**Maximum zone-centre phonon frequency without LO shift of crystals of space group I-4m2 and selection of a candidate**

A crystal with a maximum zone-centre phonon frequency without LO shift of 626.7 cm⁻¹, within a tolerance of 20.0 cm⁻¹, is sought among 12 crystals of space group I-4m2. Calculations are performed one crystal at a time, with PET-MAD-S 1.6 in UPET.

Values of volume per atom from earlier calculations are given for all candidates in the following table.

```
candidate   volume per atom (Å³)
Zn2CdTe3                   30.62
MgZn4O5                    11.80
Al5As4P                    22.43
Ga5As4P                    22.28
VWC                        11.72
InSi2SbO8                  10.70
Zn3Be2Se4S                 19.77
Ga2InSb3                   30.90
V3W2C5                     12.01
GaSb2AsP2                  26.31
In5As4P                    27.86
AlGa2Sb2N                  22.10
```

The choice of candidates is guided by earlier results for crystals of space group I-4m2, in which a larger volume per atom mostly goes with a lower maximum zone-centre phonon frequency without LO shift.

The search begins with AlGa2Sb2N, giving 405.0 cm⁻¹.

To bring the value up, the next pick had a smaller volume per atom. It was V3W2C5, whose volume per atom was 12.01 Å³, and the result was 638.8 cm⁻¹.

The value falls within the tolerance, so the search was stopped at this crystal.